Among 9 crystals of space group P-3m1, one with a volume per atom of 13.828 Å³, within 0.400 Å³, is sought. Calculations with r2SCAN in VASP 6.6.1 are run one candidate at a time.

The candidates and their known mean atomic masses are listed below.

| candidate | mean atomic mass (u) |
|---|---|
| CsRbZrF6 | 47.1 |
| Ca2MgTe3 | 81.2 |
| PdPt2 | 165.5 |
| Al3Ni2 | 39.7 |
| SiGe5 | 65.2 |
| ScGaBN3 | 27.9 |
| Ba3SrTa2O9 | 67.0 |
| Ba3CaRu2O9 | 53.2 |
| Ti3Al2Mo3C4 | 44.5 |

Earlier results for crystals of space group P-3m1 show a trend. Those with a higher mean atomic mass mostly have a larger volume per atom. We use this to guide the choice.

For CsRbZrF6, the first candidate, the calculated volume per atom is 18.425 Å³. This is too high, so the next candidate has a lower mean atomic mass: ScGaBN3, with 27.9 u. It gives 10.758 Å³. Joining the last two results by a straight line points to a mean atomic mass near 35.6 u. Al3Ni2 is nearest among those left, with 39.7 u, and gives 13.493 Å³. This crystal meets the target. The search took three runs.